Which of 13 crystals that contain aluminium has a band gap of 3.06 eV, within 0.10 eV? The band gap is calculated with PBE0 in VASP 6.6.1, one candidate at a time.

The mean nearest-neighbour distance of every candidate has been calculated before. These values appear in the table.

| candidate | mean nearest-neighbour distance (Å) |
|---|---|
| AlAuTe2 (I-42d) | 2.66 |
| Al2InSi3C3N3 (P31m) | 1.86 |
| Mg2AlCuS4 (I-42m) | 2.32 |
| AlAg2BSe4 (I-4) | 2.26 |
| AlCd2AuTe4 (I-42m) | 2.70 |
| AlCd2CuTe4 (I-42m) | 2.69 |
| Na2AlBSe4 (I-4) | 2.32 |
| AlCd2AgTe4 (I-42m) | 2.71 |
| Al4GeSb2Se (I-42m) | 2.53 |
| NaAlCd2Te4 (I-42m) | 2.73 |
| Mg2AlAgSe4 (I-42m) | 2.47 |
| AlSiCN (P3m1) | 1.84 |
| NaMg2AlSe4 (I-42m) | 2.49 |

We rely on a trend seen in crystals that contain aluminium. There, the band gap is mostly smaller when the mean nearest-neighbour distance is larger. The trend applies only to crystals that contain aluminium. For the first candidate, AlCd2CuTe4, the band gap is 2.40 eV. Below target. We move to a smaller mean nearest-neighbour distance and calculate Al4GeSb2Se, at 2.53 Å. This gives 1.97 eV. Contrary to the rule of thumb, Al4GeSb2Se moved the result away from the target. The mean nearest-neighbour distance does not account for everything. More candidates follow. Since the result is too low, the next choice is AlAg2BSe4, with a smaller mean nearest-neighbour distance of 2.26 Å. The calculation gives 3.05 eV. Its result meets the target of 3.06 eV. This crystal is the answer.